Reaching a set band gap in Mg3B2S6 (Pnnm) by adjusting the share of B replaced by Al

At which share of B replaced by Al does the band gap of Mg3B2S6 (Pnnm) come to 1.80 eV, within 0.08 eV? Calculations with PBE in GPAW answer this. The data set covers 0, 25, 50, 75 and 100 % and no intermediate settings.

Starting at 75 % gives a value of 2.70 eV. One run cannot show the direction, and this one came out too high. The next run, at 25 %, gives 2.07 eV. Following a straight line through the last two points, the target should be reached near 4 %. At 0 %, the closest available setting, the result is 1.78 eV. This is within the tolerance, so the search ends here.